The target is a minimum optical phonon frequency of 48 cm⁻¹, within 1 cm⁻¹. The candidates are 11 crystals of space group Cm that contain arsenic. They are calculated one after the other with r2SCAN in the unnamed plane-wave code. The mean nearest-neighbour distance of every candidate has been calculated before. These values appear in the table.

| candidate | mean nearest-neighbour distance (Å) |
|---|---|
| Ga6SbAsP4 | 2.3882 |
| Tl3AsSe2S | 2.6454 |
| In4SbAsP2 | 2.6043 |
| AlGaIn2AsN3 | 2.0645 |
| B4SbAsP2 | 2.0057 |
| AlGaIn2As4 | 2.5017 |
| Ga3BAs3N | 2.0407 |
| AlIn2As2P | 2.4645 |
| Al4SbAsP2 | 2.4212 |
| Al2In3SbAs4 | 2.5475 |
| Ga4SbAsP2 | 2.4077 |

Earlier work on crystals of space group Cm that contain arsenic links mean nearest-neighbour distance to minimum optical phonon frequency. A larger mean nearest-neighbour distance mostly comes with a lower minimum optical phonon frequency. The choice of candidates follows this.

We start with Al4SbAsP2, which gives 74 cm⁻¹.

Too high. Next comes In4SbAsP2, whose mean nearest-neighbour distance is larger at 2.6043 Å. Its result is 40 cm⁻¹.

A straight line through the last two results puts the target at a mean nearest-neighbour distance of about 2.5612 Å. Of the remaining candidates, Al2In3SbAs4 comes nearest, at 2.5475 Å. It gives 49 cm⁻¹.

This crystal meets the target. No further candidates are needed.